We're searching for the biaxial strain in the (110) plane that gives SrCu2O2 (I4_1/amd) a strain normal to the plane of 1.60 %, plus or minus 0.30 %, by running PBE+D4 in CP2K at several settings. The set of possible runs is limited to -2, -1, +1 and +2 %.

Our first setting is -2 %, and it gives 2.88 %. The current value is too high. It is known that a crystal that is stretched in a plane usually gets thinner across it. Following that, the next setting is -1 %, with a result of 1.40 %. Since this is within the tolerance of the target value, there is no need for another run. An interpolation between the runs puts an exact 1.60 % at roughly -1.14 %.